Which of 11 crystals of four elements has a minimum direct gap of 1.5 eV, within 0.1 eV? The minimum direct gap is calculated with PBE0 in VASP 6.6.1, one candidate at a time. Before these calculations, all structures had been relaxed with PBEsol. The candidates and their known mean atomic mass are as follows:

| candidate | mean atomic mass (u) |
|---|---|
| Al2Ga4As5P (P3m1) | 62 |
| NbGe2SbO6 (Amm2) | 46 |
| Cs2InAgCl6 (Fm-3m) | 70 |
| In6SbAsP4 (Cm) | 84 |
| Al2In5As6P (Imm2) | 79 |
| ZrTi2Pb3O9 (P4/mmm) | 64 |
| TiFe2PbO6 (R3) | 46 |
| In6Sb3AsP2 (Pmm2) | 99 |
| ScInSi2O7 (C2) | 30 |
| Cd2GeSnO6 (R3) | 51 |
| YAlAg2H8 (I-4) | 28 |

The choice is guided by earlier results for crystals of four elements: where the mean atomic mass is higher, values of minimum direct gap are mostly lower.

The search starts with Cd2GeSnO6: 3.2 eV.

The value is too high, so Al2In5As6P is tried next for its higher mean atomic mass of 79 u. It gives 1.5 eV.

Being close enough to 1.5 eV, this crystal ends the search.